## Setting the minimum direct gap of Al8Sb3AsP4 (R3m) by means of biaxial strain in the (0001) plane

This section looks for the biaxial strain in the (0001) plane that gives Al8Sb3AsP4 (R3m) a minimum direct gap of 1.00 eV, within 0.04 eV. All runs use HSE06 in VASP. A prior relaxation with PBEsol provided the structures for these calculations. Calculations are available only at -4.5, -3, -1.5 and 0 %.

Run 1 is at 0 % and gives 1.23 eV. A value that is too high came from the first run. That run used a setting at the end of the range. The remaining candidates all lie on one side. −1.5 % comes next. The result is 1.02 eV. The target of 1.00 eV is reached within the tolerance. The search ends after two runs.